We search 12 crystals of space group Amm2 that contain selenium for a Young's modulus of 40 GPa, allowing 1 GPa either way. One candidate at a time, the Young's modulus is calculated with SevenNet-l3i5 in SevenNet.

For each candidate, the mean nearest-neighbour distance is already known from earlier calculations. The values are collected in the following table.

```
candidate,mean nearest-neighbour distance (Å)
Mn2SeSO8,1.670
Cd4Te2SeS,2.689
Zn2Cd2Te2SeS,2.556
Zn4Te2SeS,2.495
KNa2Se3,2.816
YBi3Se2O4,2.493
MgZn2CdSe4,2.524
RbNbSe3,2.696
Zn3CdTe2SeS,2.526
Y3BiSe2O4,2.451
BaTiSe3,2.668
Ba2Fe4Se3S3,2.385
```

We can use what earlier results tell us about crystals of space group Amm2 that contain selenium. In these, the ones with a larger mean nearest-neighbour distance mostly have a lower Young's modulus, and this steers the search.

The search opens with Zn2Cd2Te2SeS, whose calculated Young's modulus is 45 GPa. That is too high, so next we take a crystal with a larger mean nearest-neighbour distance: BaTiSe3, whose mean nearest-neighbour distance is 2.668 Å. It gives 40 GPa. This is the crystal that meets the target, found after two runs.